This memo tracks a search over 14 films that contain gallium. Target ionisation energy: 5.22 eV, within 0.05 eV. Runs use PBE in SIESTA, one crystal at a time.

Earlier runs already give the mean nearest-neighbour distance for all candidates. See the table.

```
candidate        crystal structure                    film  mean nearest-neighbour distance (Å)
Al2GaAs3(100)                I-4m2                   8.0 Å                                2.478
AlGa2Sb2As(010)               Imm2                   8.6 Å                                2.597
GaInN2(11-20)                    –  7 Å, Ga at the surface                                1.965
Ga2SbP(11-20)                 P3m1                   8.3 Å                                2.456
GaN(10-10)                wurtzite                  11.0 Å                                1.920
Ga2Te5(100)                   I4/m                   7.9 Å                                2.694
Ga2BiSb(110)                 I-42d                   4.5 Å                                2.703
AlGaO3(100)                   C2/m                   5.9 Å                                1.833
GaSb(110)              zinc blende                   4.4 Å                                2.664
AlGaSbP(11-20)                 R3m                   4.1 Å                                2.420
GaInAsN(11-20)                P3m1                   7.6 Å                                2.118
Ga2AsN(11-20)                 P3m1                   5.4 Å                                2.076
Ga2PN(11-20)                   R3m                   7.1 Å                                2.049
GaCuSe2(110)                 I-42d                   8.1 Å                                2.421
```

Earlier results on films that contain gallium are used here. In that group, the ionisation energy is mostly lower where the mean nearest-neighbour distance is larger.

Run 1 is AlGa2Sb2As(010). The ionisation energy comes out at 4.55 eV. The result is below target. We move to a smaller mean nearest-neighbour distance and pick AlGaSbP(11-20) (2.420 Å). Result: 5.19 eV. That matches the target of 5.22 eV. This is the crystal sought.